## Finding the strain along [001] under uniaxial stress that gives BeS (zinc blende) a chosen uniaxial stress

The question now is at which strain along [001] under uniaxial stress the uniaxial stress of BeS (zinc blende) reaches -1.920 GPa, to within 0.200 GPa. I answer it with r2SCAN calculations in VASP. Keep in mind that the only settings I am able to compute are -1.5, -0.75, +0.75 and +1.5 %.

My first calculation is at -0.75 %. It gives -0.948 GPa.

The value so far is too high. Since more stretching needs more tensile stress, I move to -1.5 %, which gives -1.876 GPa. That is within the tolerance, so I stop here.